Goal: among 10 crystals that contain sulfur, find one whose minimum direct gap is 3.394 eV within 0.080 eV. Method: GLLB-SC calculations in GPAW, one candidate after another. All structures had first been relaxed with PBEsol. The properties were then calculated with another method. The following table shows each candidate with its known mean atomic mass.

```
candidate   structure  mean atomic mass (u)
HfSn3Se2S6         Cm                    74
BeCd3Se2S2       P3m1                    71
Zn5TeSe2S2       Imm2                    68
CaZn2SeS2        Imm2                    52
Zn2SnS3          P3m1                    58
AlInS3            R3c                    48
CuCSN          P6_3mc                    30
Zn2SeS            R3m                    60
Zn2CdS3          P3m1                    57
NaS             P-62m                    28
```

Among crystals that contain sulfur, a higher mean atomic mass mostly goes with a smaller minimum direct gap, as earlier results show. We use this to choose among the candidates.

We start with BeCd3Se2S2, which gives 2.012 eV. This is too low, so the next candidate should have a lower mean atomic mass. We take AlInS3, whose mean atomic mass is 48 u. It gives 3.404 eV. This matches the target of 3.394 eV within the tolerance, so this crystal is the one we are looking for.